This record follows a search for the biaxial strain in the (111) plane that brings the volume per atom of Al2Cu (antifluorite) to 15.44 Å³, within 0.02 Å³. All runs used LDA in CP2K. Results can be looked up for the settings -0.5, 0, +0.5 and +1 %, but not for any intermediate setting.

A first calculation at +0.5 % yields 15.33 Å³. Given that the value is too low and that stretching a crystal usually gives it more volume, the appropriate next setting is +1 %. It yields 15.45 Å³. At +1 % we get 15.45 Å³, which is close enough to 15.44 Å³. The search is finished after two runs. An interpolation between the runs suggests that exactly 15.44 Å³ corresponds to about +0.958 %.